# Matching a prescribed band gap within a set of crystals of space group Cm

Aim: a crystal among 10 crystals of space group Cm with a band gap of 1.03 eV, within 0.05 eV. Method: HSE06 in VASP, one candidate at a time. For the structures, I used those obtained earlier by relaxation with PBEsol. Known beforehand is the mean atomic mass of each candidate, as listed here:

```
candidate,mean atomic mass (u)
Ge2SnTe2Se,99.7
Al6SbAs4P,51.2
Al2In4As5P,76.6
Cd3HgS4,83.3
Cd5HgTe5Se,123.3
Si5Ge2,40.8
Al6SbAs3P2,47.5
Ge2BiSbTe5,123.8
Cd3HgTeS3,95.2
AlIn2BP4,48.9
```

In earlier results for crystals of space group Cm, the ones with a higher mean atomic mass have mostly shown a smaller band gap. This guides which candidate I try next.

1. For the first candidate, Al6SbAs4P, the result is 1.88 eV.
2. Too high. The next candidate has a higher mean atomic mass: Ge2SnTe2Se (99.7 u). The result is 0.45 eV.
3. The linear estimate points to a mean atomic mass of about 80.0 u. I take Cd3HgS4, whose mean atomic mass of 83.3 u is nearest among the remaining ones, and get 1.73 eV.
4. Drawing a straight line through the last two results gives a mean atomic mass of about 92.3 u for the target. Of those left, Cd3HgTeS3 is closest, at 95.2 u. The result is 1.03 eV.

This crystal is the one I was looking for, so the search ends here.